Task: among 9 crystals that contain aluminium, find one with an elastic constant C33 of 100.2 GPa ± 9.0 GPa. Candidates are calculated one by one with SevenNet-0 in SevenNet. The table below lists the formation energy for each candidate, as obtained in earlier calculations.

| candidate | structure | formation energy (eV/atom) |
|---|---|---|
| MnZnAl9W | P-6m2 | -0.1273 |
| Al4NiRhIr2 | P4mm | -0.9138 |
| ZrAlC2 | R-3m | -0.1565 |
| Al5CoNi4 | P4/mmm | -0.6667 |
| YSc2Al2N5 | R3m | -1.4842 |
| ScAlIn2O6 | P-6m2 | -2.4125 |
| SrZrAl2O6 | P4/mmm | -2.9355 |
| Al4Ni3Ag | R-3m | -0.2918 |
| ScAl2GaSb4 | P4/mmm | -0.2358 |

The selection was guided by earlier results for crystals that contain aluminium, according to which those with a higher formation energy mostly have a lower elastic constant C33.

1. For ScAlIn2O6, taken first, the elastic constant C33 is found to be 254.2 GPa.
2. The value exceeds the target. A higher formation energy is chosen, that of Al4NiRhIr2 (-0.9138 eV/atom), giving 214.5 GPa.
3. This is too high, so a crystal with a higher formation energy is taken next: MnZnAl9W, with -0.1273 eV/atom. It gives 106.6 GPa.

With this result the search ends, since this crystal is the one being looked for.